We want the thickness of a film with (10-10) faces at which CdSe (wurtzite) has a minimum direct gap of 1.38 eV, to within 0.03 eV, and we find it with r2SCAN calculations in VASP 6.6.1. Before these calculations, the structures had been relaxed with PBE. Only 3.8, 7.6, 11.4 and 15.2 Å are available as settings for the runs.

We start at 11.4 Å and get 1.52 eV. That lies above the target. To see which way to go, a second run is made at 3.8 Å, and it gives 2.09 eV. Since the value drifted further from the target, we switch to the other side, at 15.2 Å, and get 1.40 eV. This is close enough to the target of 1.38 eV, and the search stops.